The goal is an effective hole mass of 0.353 mₑ, within 0.050 mₑ, among 10 crystals of space group R-3c. The candidates are calculated one by one with r2SCAN in GPAW 26.7.0.

We start from the minimum direct gap of each candidate, which earlier calculations provide, as shown in the following table.

| candidate | minimum direct gap (eV) |
|---|---|
| CdCS3 | 1.7 |
| Al2O3 | 7.2 |
| Y2Se3 | 2.6 |
| ZnSiO3 | 3.5 |
| InBO3 | 4.0 |
| Sc2Se3 | 1.6 |
| Lu2S3 | 3.2 |
| Lu2Te3 | 1.7 |
| LuYO3 | 3.7 |
| NiCO3 | 3.0 |

Earlier results for crystals of space group R-3c show that those with a larger minimum direct gap mostly have a larger effective hole mass, and this guides which candidate to try next.

The first candidate is NiCO3, and its effective hole mass comes out as 1.727 mₑ. Because the result is too high, we choose Sc2Se3 next, whose minimum direct gap of 1.6 eV is smaller. Its value is 0.341 mₑ. This is the crystal we were looking for, so the search ends here, after two runs.